This brief records a search for the pressure that brings the volume per atom of Ga5Sb4P (P4/mmm) to 19.893 Å³, to within 0.090 Å³, using r2SCAN as implemented in VASP 6.6.1. The admissible settings are limited to 0, 1.5, 3, 4.5 and 6 GPa.

Starting at 0 GPa, the value obtained is 21.715 Å³.

At this stage the result is too high. It is known that pressure lowers the volume per atom. The search therefore moves to 1.5 GPa, where the value is 21.116 Å³.

A straight line through the last two runs reaches the target at about 4.6 GPa. The nearest available setting, 4.5 GPa, gives 20.192 Å³.

On a linear estimate from the last two runs, about 5.5 GPa is required. The run at 6 GPa, closest to this, gives 19.844 Å³.

The value is sufficiently close to the target of 19.893 Å³, and the search is complete after four runs.